TaN (WC type): the strain along [0001] under uniaxial stress required for a given mean nearest-neighbour distance

What strain along [0001] under uniaxial stress brings the mean nearest-neighbour distance of TaN (WC type) to 2.2587 Å, within 0.0020 Å? This was settled by calculations with r2SCAN+SOC, using the unnamed code. Only 0, +1.5, +3 and +4.5 % are available as settings for these runs.

A first run was made at 0 % and gave 2.2248 Å. It is known that stretching a crystal usually moves its atoms apart. With the current value too low, the search was therefore moved to +3 %, where 2.2472 Å was found. A straight line through the last two results gives about +4.5 % for the target. The nearest available setting is +4.5 %, which gave 2.2590 Å. With this result the target of 2.2587 Å is reached within the tolerance, and the search was ended after three runs.